Search among 9 crystals that contain aluminium for one with a minimum direct gap of 0.422 eV, with a tolerance of 0.090 eV. The minimum direct gap of each candidate is calculated in turn, with rev-vdW-DF2 in CP2K.

Volumes per atom for each candidate, from earlier calculations:

```
candidate,structure,volume per atom (Å³)
Al3SbAsP,Imm2,24.611
AlGa2AsP2,C222_1,21.714
YAl2InN4,P-42m,13.596
Cs2AlCuCl6,Fm-3m,24.919
YScAl4N6,Cm,12.137
LuYAl2O6,Fm-3m,9.980
ScAlN2,P4/mmm,10.095
GaAl3N4,Pm,10.899
BaAl2Te4,I422,35.685
```

Earlier results for crystals that contain aluminium show that those with a larger volume per atom mostly have a smaller minimum direct gap. This guides the choice among the candidates.

1. For LuYAl2O6, the first candidate, the calculated minimum direct gap is 2.925 eV.
2. Too high. Next is Cs2AlCuCl6, which has a larger volume per atom (24.919 Å³), giving 0.387 eV.

Found it. This crystal meets the tolerance after two runs.